Using PET-MAD-S 1.6 in UPET 0.3.1, we search for the pressure at which the lattice parameter b of TiWO5 (Pmn2_1) equals 3.7522 Å within 0.0060 Å. The available settings are limited to 0, 5, 10 and 15 GPa.

Run 1 at 0 GPa gives 3.8754 Å. So far the result is too high, and pressure usually shortens the lattice parameters. The search therefore moves to 10 GPa, giving 3.7822 Å. A linear estimate from the last two runs puts the target near 13.2 GPa. We run at 15 GPa, the closest available setting, and get 3.7543 Å. This is close enough to the target, and the search ends after three runs.